# Dependence of the mean nearest-neighbour distance of Zn2SeS (P6_3mc) on biaxial strain in the (0001) plane

At what biaxial strain in the (0001) plane does the mean nearest-neighbour distance of Zn2SeS (P6_3mc) come to 2.4113 Å, within 0.0010 Å? Calculations with PBE in GPAW 26.7.0 answer this. Values exist only at 0, +1, +2 and +3 %, with no intermediate settings.

The search starts at 0 %, with 2.3859 Å.

With the current value too low, the search moves to +1 %, because stretching a crystal usually moves its atoms apart. This setting gives 2.3945 Å.

A linear estimate places the target at about +3.0 %. The run at the nearest setting, +3 %, yields 2.4116 Å.

The target of 2.4113 Å is thus met within the tolerance.